Calculations with PBEsol in the unnamed plane-wave code are used to answer one question: at which biaxial strain in the (10-10) plane does GaAs (wurtzite) reach a maximum zone-centre phonon frequency without LO shift of 268 cm⁻¹, within 1 cm⁻¹? Runs can only be made at -2, -1, 0, +1 and +2 %.

We start at +2 %. The result is 258 cm⁻¹.

The opening run, at one extreme of the settings, fell short of the target. Because of this, only settings on one side are left. We try 0 % next and obtain 263 cm⁻¹.

From the last two points, a straight line predicts the target at roughly -2.0 %. At -2 %, the nearest available setting, we get 273 cm⁻¹.

Following the straight line through the last two runs leads to about -1.0 %. So the next run is at -1 %, which yields 268 cm⁻¹.

That value is near enough to the target, so we stop after four runs.

The table below lists every run described above, in the order in which it was made.

<table>
<tr><th>strain (%)</th><th>max. phonon at Γ, no LO shift (cm⁻¹)</th></tr>
<tr><td>2</td><td>258</td></tr>
<tr><td>0</td><td>263</td></tr>
<tr><td>-2</td><td>273</td></tr>
<tr><td>-1</td><td>268</td></tr>
</table>